We set out to find which biaxial strain in the (010) plane gives SnSiO4 (Cmmm) a band gap of 2.06 eV, within 0.04 eV, by calculating with r2SCAN+rVV10 in VASP 6.6.1. The structures used here come from an earlier relaxation with PBE, a different method from the one used for the values. The calculations can only be run at a fixed set of settings, however: 0, +1, +2 and +3 %.

The opening run is made at 0 % and returns 2.58 eV. The search began at an extreme setting, and the result came out too high. That leaves settings on one side only. Trying +2 % next gives 2.08 eV. Close enough to the target of 2.06 eV, that result ends the search.